This section seeks the biaxial strain in the (001) plane at which CuAuPd4Sn2 (Pmmm) attains a mean nearest-neighbour distance of 2.768 Å, to within 0.004 Å, using r2SCAN as implemented in the unnamed code. Calculations are available only at -4.5, -3, -1.5 and 0 %, so the answer can be given only in terms of these settings.

The search begins at 0 %, where the calculation yields 2.780 Å. The value obtained so far is too high, and since stretching a crystal usually moves its atoms apart, the next run was placed at −3 %, which gave 2.731 Å. Since the target falls between the results at −3 % and 0 %, a setting between them, −1.5 %, is tried next, giving 2.769 Å. This lies within the tolerance of the target, and the search therefore ends here. If one interpolates between the runs, exactly 2.768 Å is expected at about −1.54 %.